Calculations with rev-vdW-DF2 in VASP were made, one candidate at a time, to find which of 13 crystals that contain manganese had a formation energy of -0.187 eV/atom within 0.040 eV/atom.

Each candidate's mean atomic mass, known beforehand, is given in the table below.

\begin{tabular}{lrr}
\hline
candidate & structure & mean atomic mass (u) \\
\hline
Mn2TeSe & P4mm & 79 \\
MnZnPBr & R3m & 58 \\
Mn2P2Se3S3 & Cm & 50 \\
MnBi2S4 & R-3m & 86 \\
MnPb & P2\_13 & 131 \\
MnCl2 & CdI2 type & 42 \\
Mn2As3P2BrCl2 & Cm & 55 \\
MnS2 & Fd-3m & 40 \\
MnNiS2 & R3m & 44 \\
MnPtSn & P4\_2/mmc & 123 \\
MnCl2 & fluorite & 42 \\
MnGeO2 & C2/m & 40 \\
Mn2CN2O2 & C2/m & 26 \\
\hline
\end{tabular}

For crystals that contain manganese, a higher mean atomic mass had mostly gone with a higher formation energy in earlier results, and this was used to decide which candidate to try. MnS2 came first and gave a formation energy of -0.685 eV/atom. Since the value fell short of the target, Mn2TeSe, with its higher mean atomic mass of 79 u, was taken next, giving -0.172 eV/atom. This crystal met the target within the tolerance, so the search ended here.